Which of 14 crystals of space group Pm that contain phosphorus has a formation energy of -0.2183 eV/atom, within 0.0200 eV/atom? To find out, the formation energy is calculated with PET-OMAD-S in UPET 0.3.1 for one candidate at a time.

Values of the volume per atom, known from earlier calculations, are available for all candidates and are gathered below.

```
candidate     volume per atom (Å³)
AlGa6InP8                     20.8
Al8As7P                       22.6
Al2In2SbAsP2                  25.5
Al4AsP3                       21.7
Al2Ga2PN3                     12.9
In4B2AsP5                     20.3
Al6AsP5                       20.8
GaIn3SbP3                     26.1
Ga4As3P                       22.0
AlGa3As3P                     22.1
In8Sb3As2P3                   29.3
Ag6AsPTe8                     29.9
Al3SbAs3P                     22.9
In4As3P                       27.5
```

Earlier results for crystals of space group Pm that contain phosphorus show that those with a larger volume per atom mostly have a higher formation energy. This trend guides the choice of candidates.

For GaIn3SbP3, the first candidate, the calculation gives -0.1499 eV/atom.

Being too high, the value points to a smaller volume per atom. Accordingly, Al3SbAs3P (22.9 Å³) is calculated next, giving -0.2048 eV/atom.

This crystal is the one sought, and the search ends after two runs.